**Locating a prescribed ionisation energy within single layers**

The aim is to find, among 11 single layers, one with an ionisation energy of 5.43 eV, within 0.10 eV. Candidates are calculated one after the other with HSE06 in VASP. All calculations start from structures relaxed earlier with PBE. The table lists the band gap of every candidate, taken from earlier calculations.

```
candidate,band gap (eV)
MnCl2,4.8
PtSn2S6,2.4
CdI2,3.5
Sc2Ge2S5,1.5
TlBr,3.8
CdCl2,5.3
CdBr2,4.5
BiBr3,3.8
LiAlI4,2.6
La2Se2O,1.0
Zr2SeS3,1.6
```

Among single layers, a larger band gap has mostly gone with a higher ionisation energy in earlier results. The search uses this as a guide.

1. The calculation for CdBr2 comes first and yields 8.15 eV.
2. Above target, so the next candidate is Sc2Ge2S5, with a smaller band gap of 1.5 eV. It gives 6.33 eV.
3. Since the value is above the target, the search moves to a smaller band gap. La2Se2O, at 1.0 eV, yields 5.21 eV.

Total: three runs. Expected band gap of the wanted crystal, from the data and the guiding rule: 1.0 eV to 1.5 eV. No untried candidate lies within these bounds, so the search closes here. The closest result was that of La2Se2O, with 5.21 eV.